The elastic constant C44 is to be calculated with PET-MAD-S 1.6 in UPET, one crystal at a time, until one of 13 crystals of the WC type is found with a value of 64.2 GPa, within 8.0 GPa.

The formation energy of each candidate is known from earlier calculations and is listed in the table below.

| candidate | formation energy (eV/atom) |
|---|---|
| TaP | -1.010 |
| VN | -1.393 |
| HfS | -1.710 |
| AuRu | 0.497 |
| TiCu | 0.128 |
| SrLa | 0.128 |
| WN | -0.186 |
| WP | -0.403 |
| TaN | -1.343 |
| CuIr | 0.087 |
| NbN | -1.367 |
| MoP | -0.695 |
| AuPt | 0.065 |

Among crystals of the WC type, a higher formation energy has mostly gone together with a lower elastic constant C44 in earlier results. The search uses this as a guide.

1. The first run is for WP and gives 158.6 GPa.
2. Since the value is too high, the next crystal should have a higher formation energy. The choice is AuRu, at 0.497 eV/atom, and it yields 57.6 GPa.

With this the search is complete. This crystal meets the target of 64.2 GPa within the tolerance.